Searching crystals that contain calcium for a target volume per atom

The candidates are 11 crystals that contain calcium, and the target is a volume per atom of 28.0 Å³, within 0.7 Å³. Calculations with LDA in VASP 6.6.1 treat them one at a time. The search can draw on the mean atomic mass, which is known for every candidate:

```
candidate   structure  mean atomic mass (u)
Ca3Fe2O6       I4/mmm                 29.81
SrCaTa2O6        Imm2                 58.56
CaPb3      Cu3Au type                165.42
CaSnO3           Pnma                 41.36
CaTaNb2O6        Amm2                 50.28
CaZnO2           P3m1                 34.36
Ca2P             R-3m                 37.04
CaCu2Si2       I4/mmm                 44.67
BaCaZr2O6          Pm                 45.59
CaSiO3           Pnma                 23.23
Ca3Tl2Cd        P-3m1                106.90
```

Among crystals that contain calcium, a higher mean atomic mass mostly goes with a larger volume per atom, according to earlier results. The search uses this trend to pick the next candidate. For Ca3Fe2O6, the first candidate, the result is 11.0 Å³. This is too low, so a crystal with a higher mean atomic mass is next: Ca3Tl2Cd, with 106.90 u. It gives 26.1 Å³. The value is too low, which points to a higher mean atomic mass. The next candidate, CaPb3 at 165.42 u, gives 27.7 Å³. This is the crystal sought, and the search ends.